We look for a crystal among 12 crystals of space group P3m1 whose elastic constant C12 is 164.2 GPa, to within 6.0 GPa. Each candidate is calculated separately with PET-OMat-S, using UPET 0.3.1. Earlier calculations already give the volume per atom for every candidate. These values are collected in the following table.

| candidate | volume per atom (Å³) |
|---|---|
| Mg2ZnCdTe4 | 33.764 |
| KNaSi7 | 19.987 |
| Al3CoPt4 | 14.660 |
| GaB2PN2 | 9.868 |
| Mn2TeS | 26.642 |
| Ta3Nb5C8 | 11.700 |
| Y2AsN | 24.834 |
| LaScGaN3 | 13.060 |
| TiMoSi | 16.122 |
| ZrTiRuN3 | 10.500 |
| MnCuSe2 | 22.429 |
| Mg5HgTeSe5 | 28.772 |

Previous results for crystals of space group P3m1 suggest a rule we can use here: a larger volume per atom mostly comes with a lower elastic constant C12. We pick candidates accordingly. We start with KNaSi7 and obtain an elastic constant C12 of 16.1 GPa. That is too low, so a crystal with a smaller volume per atom is next: GaB2PN2, with a volume per atom of 9.868 Å³. It gives 167.9 GPa. This crystal is therefore the one we were looking for, and the search ends after two runs.